## Finding a crystal with a chosen formation energy among crystals of space group Ama2

We search 10 crystals of space group Ama2 for a formation energy of -0.540 eV/atom. The tolerance is 0.020 eV/atom. Candidates are calculated one at a time with PBEsol in VASP 6.6.1. Previous calculations already give one property for each candidate. That property is the mean nearest-neighbour distance. The table shows it.

```
candidate,mean nearest-neighbour distance (Å)
Cd2SiSnAs4,2.4475
CdAg2SiSe4,2.4081
AlGaInBiSb4,2.7436
SrTaNO2,2.1168
NbW3,2.6004
Ga2HgS4,2.3055
In2AsP,2.5673
ZrTa2Au,2.6991
ZnBePb2As4,2.3918
Ga4As2PN,2.1478
```

The trend holds within crystals of space group Ama2. Earlier results link a larger mean nearest-neighbour distance to a higher formation energy in most cases. So the mean nearest-neighbour distance guides the choice.

We calculate ZnBePb2As4 first. Its formation energy is 0.029 eV/atom. The last result is too high. So the next candidate has a smaller mean nearest-neighbour distance: Ga2HgS4, at 2.3055 Å. It gives -0.527 eV/atom. That crystal meets the target of -0.540 eV/atom. The search ends after two runs.